The task is to find, among 15 crystals that contain indium, a crystal with a maximum zone-centre phonon frequency without LO shift of 587 cm⁻¹, to within 20 cm⁻¹, calculating one candidate at a time with PET-OMAD-S in UPET.

Each candidate's mean nearest-neighbour distance is already known from earlier calculations, and the table below lists them:

| candidate | mean nearest-neighbour distance (Å) |
|---|---|
| Ga3In2AuAs6 (P3m1) | 2.490 |
| AlGa2In2P5 (R3m) | 2.405 |
| GaInO2 (R-3m) | 2.069 |
| Mg2GaIn3O8 (R-3m) | 2.046 |
| MgIn3 (Cu3Au type) | 3.231 |
| In3SbAsP (Cm) | 2.610 |
| AlIn3Sb2As2 (Pm) | 2.602 |
| Ti6InPb (P-6m2) | 2.887 |
| Ga2In2Sb3P (P3m1) | 2.589 |
| RbInS2 (I-42d) | 2.665 |
| InAgSe2 (P3m1) | 2.570 |
| Na2InPb (F-43m) | 3.280 |
| AgInTe2 (P3m1) | 2.742 |
| AlGa3In4N8 (Pm) | 1.999 |
| AlGa2In2Sb5 (R3m) | 2.686 |

For crystals that contain indium, earlier results show that the mean nearest-neighbour distance and the maximum zone-centre phonon frequency without LO shift mostly move in opposite directions, with a larger mean nearest-neighbour distance going along with a lower maximum zone-centre phonon frequency without LO shift, and that guides the search.

Our first pick is AgInTe2. It comes out at 182 cm⁻¹.

Since that is too low, Mg2GaIn3O8, with a smaller mean nearest-neighbour distance of 2.046 Å, is next. Result: 604 cm⁻¹.

This is the one we wanted, and the search ends after two runs.